Mn2SbAsO6 (R3m): finding the right biaxial strain in the (0001) plane for a target density

What biaxial strain in the (0001) plane puts the density of Mn2SbAsO6 (R3m) at 5.104 g/cm³? Within 0.020 g/cm³ is good enough. We try settings one by one with PET-OMat-S in UPET. The choices are -3, -1.5, 0, +1.5 and +3 %. Those are the only settings we can run.

Start with 0 %. It comes out at 4.882 g/cm³. The last value was too low. We know stretching a crystal usually lowers its density. That tells us the side to search. −1.5 % is next, and it gives 4.988 g/cm³. The straight line through the last two results reaches the target near −3.1 %. So next is −3 %, the closest we have. That gives 5.094 g/cm³. 5.094 g/cm³ at −3 %. That's close enough to 5.104 g/cm³, and we stop after three runs.